Finding the share of Cl replaced by Br that gives CsPbCl3 (cubic perovskite) a set volume per atom

We want the share of Cl replaced by Br at which the volume per atom of CsPbCl3 (cubic perovskite) reaches 39.9 Å³, within 0.3 Å³. r2SCAN calculations in VASP answer this. Our data set gives results at 0, 33.3, 66.7 and 100 % only.

We begin with 33.3 %. This gives 38.3 Å³. The value is too low. One run does not show which way to go, so we try 0 %. It gives 36.5 Å³. Fit a straight line to the last two points. It predicts the target at about 63 %. At 66.7 %, the nearest setting, we obtain 40.1 Å³. That is close enough to 39.9 Å³, and we stop here after three runs.